**Determination of the pressure at which Si6SnC7 (R3m) attains a given lattice parameter a**

At what pressure does the lattice parameter a of Si6SnC7 (R3m) come to 3.155 Å? A result within 0.002 Å is accepted, and each run is made with PBE in VASP. The settings at which a calculation may be performed are restricted to 0, 2, 4 and 8 GPa.

The first run, at 0 GPa, gives 3.165 Å.

It is known that pressure usually shortens the lattice parameters. With the current value too high, the setting is therefore moved to 2 GPa, and 3.155 Å is obtained. With 3.155 Å at 2 GPa, the result lies within the tolerance, and the search is ended after two runs.